### Biaxial strain in the (001) plane as a control parameter for the mean nearest-neighbour distance of Ga2In6Se5S3 (Pm)

Calculations at the PET-OMat-S+D3(BJ) level with UPET 0.3.1 were used to find the biaxial strain in the (001) plane for which the mean nearest-neighbour distance of Ga2In6Se5S3 (Pm) equals 2.502 Å to within 0.001 Å. The search is limited to the values -2.4, -1.6, -0.8 and 0 %, at which calculations can be performed.

The first calculation, performed at 0 %, yielded 2.524 Å. The value obtained so far was too high. Since stretching a crystal usually moves its atoms apart, the search moved to -1.6 %, which gave 2.509 Å. Linear estimation from the last two runs gives approximately -2.35 %. The calculation was therefore performed at -2.4 %, the nearest setting available, and gave 2.502 Å. With this value, the target is reproduced within the tolerance, and the search was terminated.